## Search among crystals that contain aluminium for a given band gap

The question is which of 10 crystals that contain aluminium has a band gap of 1.7 eV, within 0.2 eV. The band gap is calculated with LDA in VASP 6.6.1, one candidate after the other. The following table gives the known mean nearest-neighbour distance of the candidates. All values are from earlier calculations.

| candidate | structure | mean nearest-neighbour distance (Å) |
|---|---|---|
| TiAlCu | half-Heusler | 2.4666 |
| Al3W | I4/mmm | 2.6777 |
| Mn2CrAlN | P4/mmm | 2.0009 |
| ZnAl2O4 | spinel | 1.9059 |
| ScAl2GaO6 | R3 | 1.8866 |
| AlGaPN | P3m1 | 2.0457 |
| ScAlInN3 | P3m1 | 2.1547 |
| NaAlSeS | R3m | 2.3179 |
| Ta4Al11Rh | C222 | 2.6664 |
| Al2Ga2InAs5 | Imm2 | 2.4575 |

The search relies on a rule for crystals that contain aluminium. From earlier results, those with a larger mean nearest-neighbour distance mostly show a smaller band gap. We start with TiAlCu. It gives 0.0 eV. This falls short. The next candidate, ScAlInN3, has a smaller mean nearest-neighbour distance of 2.1547 Å. Its result is 1.6 eV. This is the one that was looked for. The search stops after two runs.